Magnetocrystalline anisotropy energy of AlFe3 (Fm-3m) as a function of strain along [111] under uniaxial stress

The magnetocrystalline anisotropy energy of AlFe3 (Fm-3m) depends on the strain along [111] under uniaxial stress. The setting at which it reaches −0.036 meV/atom, within 0.002 meV/atom, is located here by calculations with PBEsol in VASP 6.6.1. It should be understood that results can be obtained solely at -3.6, -2.4, -1.2 and 0 %.

The initial run is made at 0 %. It gives 0.000 meV/atom. The next run uses −1.2 % and gives −0.015 meV/atom. It was chosen because the first run, at a setting at one end of the range, had given a value that was too high, which left only settings on one side.

Drawing a straight line through the two most recent results, one expects the target at roughly −2.9 %. At −2.4 %, the nearest setting to this, the value is −0.028 meV/atom. A straight line through the last two runs reaches the target at about −3.1 %. The nearest available setting is −3.6 %, which gives −0.036 meV/atom. This value lies within the tolerance, so no further runs are needed.